The question here is which share of K replaced by Na brings the volume per atom of K2Ag4S3 (C2/m) to 21.0 Å³, with a tolerance of 0.1 Å³. The runs were done with r2SCAN in VASP 6.6.1. Runs are possible only at the following settings: 0, 25, 50, 75 and 100 %.

Our first run is at 25 %. It yields 22.3 Å³.
The result lies too high. A single run shows no direction, so we add one at 50 %, giving 21.7 Å³.
A straight line through the last two runs reaches the target at about 79 %. The nearest available setting is 75 %, which gives 20.9 Å³.
This result is close enough to 21.0 Å³, so we stop here.